Among 11 crystals that contain titanium, which one has a density of states near the Fermi level of 1.894 states/eV per atom, to within 0.060 states/eV per atom? Each candidate is calculated in turn with BLYP, using SIESTA.

The following table gives the mean nearest-neighbour distance for each candidate, as found in earlier calculations.

```
candidate	structure	mean nearest-neighbour distance (Å)
TiAl2Ag	R3m	2.87
TiRu	CsCl type	2.71
Ti3Au	Cu3Au type	2.92
ZrTiW2C4	C2/m	2.19
HfTi3	P4/mmm	2.95
TiHClO	Pmm2	1.70
TiMo3N4	P2/m	2.19
ZrTi2N3	I4/mmm	2.13
Ti3Ag	Cu3Au type	2.93
TiCo	CsCl type	2.61
TiAl3	Imm2	2.84
```

In earlier results for crystals that contain titanium, crystals with a larger mean nearest-neighbour distance have usually had a higher density of states near the Fermi level. The search makes use of this trend. The search begins with TiCo, for which the result is 0.989 states/eV per atom. The result is below the target, so we move to a crystal with a larger mean nearest-neighbour distance. We choose HfTi3 (2.95 Å), which gives 1.882 states/eV per atom. This is the crystal we were looking for, so the search stops here.